## Search for the share of S replaced by Te that gives WMoSeS3 (single layer) a target lattice parameter b

Target: a lattice parameter b of 5.6764 Å for WMoSeS3 (single layer), within 0.0200 Å, reached by adjusting the share of S replaced by Te. Each run is a rev-vdW-DF2 calculation in VASP 6.6.1. Runs are restricted to the settings 0, 33.3, 66.7 and 100 %.

A first run at 66.7 % gives 5.7993 Å. This lies above the target. For a second point, the run at 100 % gives 6.0044 Å. A straight line through the two latest results meets the target at about 47 %. The setting 33.3 % is taken as nearest and gives 5.6787 Å. This is close enough to the target. The search was completed in three runs.